## Tuning the density of LiZnAuSn (F-43m) by pressure

At what pressure would the density of LiZnAuSn (F-43m) reach 9.423 g/cm³, within 0.030 g/cm³? Calculations with r2SCAN in VASP were used to find out. Only a fixed set of settings was available for the simulations: 0, 1.5, 3, 4.5 and 6 GPa.

A first calculation at 0 GPa yielded 9.238 g/cm³.

With the current value too low, the search drew on a basic fact: pressure raises the density. Following it, the next run was made at 1.5 GPa and gave 9.405 g/cm³.

That settled it. The result lay within the tolerance, and two runs had been enough.